Which of 10 crystals that contain indium has a Fermi velocity of 9.280 ×10⁵ m/s, to within 0.400 ×10⁵ m/s? We calculate the Fermi velocity with PBEsol in VASP, one candidate at a time. The mean nearest-neighbour distance of each candidate is known from earlier calculations and is listed below.

| candidate | mean nearest-neighbour distance (Å) |
|---|---|
| InAgSi (I4mm) | 2.8371 |
| Li3In (Fm-3m) | 2.8451 |
| GaIn (CsCl type) | 3.0553 |
| In2Ni (P-3m1) | 2.6261 |
| Mg3In (Cu3Au type) | 3.1481 |
| Ca2InAg (Amm2) | 3.0416 |
| InAu3 (P-3m1) | 2.8212 |
| InTe (zinc blende) | 2.9980 |
| InPb (CsCl type) | 3.3106 |
| In3Au (I4/mmm) | 3.1514 |

Among crystals that contain indium, a larger mean nearest-neighbour distance has mostly gone together with a higher Fermi velocity in earlier results, and this guides our choice.

Our first candidate, In2Ni, has a Fermi velocity of 6.213 ×10⁵ m/s. This is too low, so we turn to a crystal with a larger mean nearest-neighbour distance: InAu3, whose mean nearest-neighbour distance is 2.8212 Å. It gives 9.505 ×10⁵ m/s. At 9.505 ×10⁵ m/s, InAu3 meets the target of 9.280 ×10⁵ m/s. This ends the search after two runs.